### Search over pressure for a wanted band gap of GeO2 (rutile)

Calculations with PBE in the unnamed code determine the pressure that brings the band gap of GeO2 (rutile) to 1.39 eV within 0.03 eV. Only the settings -2, -1, 0, 0.3, 0.7, 1.5, 3, 5, 7.5 and 10 GPa are available for runs.

At 0 GPa: 1.23 eV. Too low, direction unknown from one run. Second run at 0.7 GPa gives 1.26 eV.

A straight line through the last two results points to about 3.73 GPa. The nearest setting, 3 GPa, gives 1.38 eV. That matches 1.39 eV within tolerance, and the search stops here, after three runs.